Searching crystals that contain potassium for a chosen band gap

Using PBEsol0 in VASP, we search 11 crystals that contain potassium for one with a band gap of 1.573 eV, allowing a deviation of 0.100 eV. Candidates are calculated one at a time. Note the two steps: the structures were relaxed with PBEsol, and the properties were calculated afterwards with a different method.

For every candidate, the mean atomic mass is already known. It is given in the following table.

\begin{tabular}{lrr}
\hline
candidate & structure & mean atomic mass (u) \\
\hline
KCrSb2S7 & C2 & 50.82 \\
K3As & P6\_3/mmc & 48.05 \\
KCrAs2S7 & C2 & 42.31 \\
K3Bi & P6\_3/mmc & 81.57 \\
KNaSe & P4/nmm & 47.02 \\
KLiNb2O6 & R3 & 32.78 \\
KCrSbAsS7 & P1 & 46.56 \\
KCl & CsCl type & 37.27 \\
K3Sb & P6\_3/mmc & 59.76 \\
K3P & P6\_3/mmc & 37.07 \\
K5CuSb2 & R-3m & 62.82 \\
\hline
\end{tabular}

Among crystals that contain potassium, earlier results suggest that the band gap is mostly smaller when the mean atomic mass is higher. The search makes use of this trend.

First, we calculate KLiNb2O6. The result is 4.816 eV. Since the result is above the target, we look for a higher mean atomic mass. K3Sb, at 59.76 u, gives 1.643 eV. That is close enough to 1.573 eV, and the search among the crystals is complete.